# Finding the biaxial strain in the (010) plane at which W3MoSe8 (Pmm2) attains a chosen minimum direct gap

Using PBE+D3(BJ) in GPAW, I searched for the biaxial strain in the (010) plane at which the calculated minimum direct gap of W3MoSe8 (Pmm2) equals 1.155 eV to within 0.010 eV. Calculations can be carried out only at the following settings: -2, -1, 0, +1 and +2 %.

I started the search at 0 %, which gave 1.049 eV. With the result below the target and no direction yet known, I tried -1 % next, which gave 0.982 eV. A straight line through the last two runs reaches the target at about +1.6 %. The nearest available setting is +2 %, which gave 1.159 eV. With this value inside the tolerance, I stopped the search after three runs in total.